We have 16 crystals of space group P4mm. We want one with a density of 7.3 g/cm³, give or take 0.2 g/cm³. Each candidate is calculated in turn with MACE-MPA-0 in MACE. The mean atomic mass is available for all candidates:

```
candidate    mean atomic mass (u)
ZrTiCu2                     66.55
TiAlCoRh                    59.17
Ti5Co11                     55.47
Zr2Ge2SO                    62.63
AlCdCoRu                    74.85
Ba2SrTi3O9                  43.32
Sr2ZrSnO6                   48.12
ZrTiSn2O6                   47.25
MnFePdPt                   103.07
CoPdSiGe                    66.52
PdRuSiGe                    77.05
Zr2Ge2SeO                   70.45
Hf2Co3Pt3B2                114.06
W3MoO12                     52.47
TiCr2WC2                    59.95
Zr2Ge2TeO                   78.55
```

Earlier results on crystals of space group P4mm help here. Where the mean atomic mass is higher, the density is mostly higher. The next candidate is chosen on this basis. The first candidate is CoPdSiGe. Its density comes out as 8.2 g/cm³. Above the target, so we move to a lower mean atomic mass. TiAlCoRh (59.17 u) yields 7.3 g/cm³. TiAlCoRh meets the target, with 7.3 g/cm³. The search took two runs.